**ZnO (wurtzite): mean nearest-neighbour distance as controlled by thickness of a film with (11-20) faces**

Using PBE in VASP, the thickness of a film with (11-20) faces was adjusted from run to run to bring the mean nearest-neighbour distance of ZnO (wurtzite) to 1.919 Å, within 0.002 Å. The available settings are limited to 4.9, 6.6, 8.2 and 9.9 Å.

The first run, at 8.2 Å, gives 1.947 Å.

The value is above the target. With only one point the direction is unclear, so 6.6 Å is tried next, giving 1.927 Å.

The direction was correct but the step too short. A run at 4.9 Å returns 1.919 Å.

The result falls within the tolerance, which completes the search.